Volume per atom of Ni2SbAs (P-6m2) as a function of pressure

The question addressed here is which pressure gives Ni2SbAs (P-6m2) a volume per atom of 15.193 Å³, with a tolerance of 0.040 Å³. The answer is obtained from PBEsol calculations in the unnamed plane-wave code. Runs can be carried out at 0, 2, 4, 6 and 8 GPa only.

The first run, at 0 GPa, gives 15.388 Å³. The present value is too high. As pressure lowers the volume per atom, the appropriate next setting is 2 GPa. The calculation at this setting gives 15.178 Å³.

This value agrees with the target of 15.193 Å³ within the tolerance, so no further run is required. The setting at which the value would equal 15.193 Å³ exactly is, by interpolation, about 1.86 GPa.